Progress on screening crystals of space group P3m1 that contain arsenic by mean nearest-neighbour distance

This search goes through 12 crystals of space group P3m1 that contain arsenic looking for a mean nearest-neighbour distance of 2.5207 Å, within 0.0100 Å. We run PBEsol in VASP on one candidate at a time.

The table gives the known mean atomic mass of each candidate.

```
candidate	mean atomic mass (u)
Ti2NbAs2C	58
In4SbAsN2	85
MgSiAs2	51
Ga4SbAsN2	63
Al4SbAsN2	42
Al3AsPN	33
Al4As3P	45
AlGa5BiAs5	80
AlIn4BAs6	79
Al4SbAs2P	51
Al8AsP7	32
LuZnCuAs2	91
```

For crystals of space group P3m1 that contain arsenic, past results suggest that a larger mean nearest-neighbour distance usually comes with a higher mean atomic mass. We pick candidates with that in mind. Starting with Ti2NbAs2C, we get a mean nearest-neighbour distance of 2.3707 Å. Too low. Going to a higher mean atomic mass, we tried AlGa5BiAs5 (80 u) and got 2.4794 Å. To bring the value up to the target, we chose a crystal with a higher mean atomic mass, namely In4SbAsN2 at 85 u. The result is 2.3380 Å. For In4SbAsN2 the result moved away from the target, which shows that the mean atomic mass alone does not settle it. The search continues. To bring the value up to the target, we chose a crystal with a higher mean atomic mass, namely LuZnCuAs2 at 91 u. The result is 2.5221 Å. With that, we have found the crystal we wanted, and no further candidates need checking.